The aim is to find the biaxial strain in the (100) plane at which the strain normal to the plane of SnSeS (P2_1/m) equals -0.5 % to within 0.1 %. Calculations were performed with MACE-MPA-0+D3(BJ) in MACE. Calculations are available only at -1.6, -0.8, +0.8 and +1.6 %.

Starting at +1.6 %, the calculation gives -1.1 %. The result is too low. The side of the next step is fixed by the fact that a crystal that is stretched in a plane usually gets thinner across it, and the run at -0.8 % gave 0.5 %. Drawing a straight line through the last two points places the target at about +0.70 %. The run at +0.8 %, the nearest available setting, gives -0.5 %. The result agrees with the target of -0.5 % within the tolerance, so no further runs were made.

All runs are summarized in the table below, in the sequence in which they were carried out.

| strain (%) | normal strain (%) |
|---|---|
| 1.6 | -1.1 |
| -0.8 | 0.5 |
| 0.8 | -0.5 |